For TiSn3Te4S4 (C2/m), we look for the share of Te replaced by Se that brings the formation energy to -0.4959 eV/atom, allowing a tolerance of 0.0080 eV/atom. Each run is a calculation with r2SCAN in GPAW. We should keep in mind that runs can only be made at the following settings: 0, 25, 50, 75 and 100 %.

At 100 %, the starting point, the result is -0.6634 eV/atom.
The first run used a setting at one end of the available range, and its value came out too low. Only settings on one side remain, so the next run uses 75 %. It gives -0.6203 eV/atom.
A linear estimate from the last two runs puts the target at roughly 3 %. The nearest setting is 0 %, which gives -0.5015 eV/atom.
This result is within the tolerance, so the search is finished.

For reference, all of these runs are collected here in the order they were carried out.

| share replaced (%) | formation energy (eV/atom) |
|---|---|
| 100 | -0.6634 |
| 75 | -0.6203 |
| 0 | -0.5015 |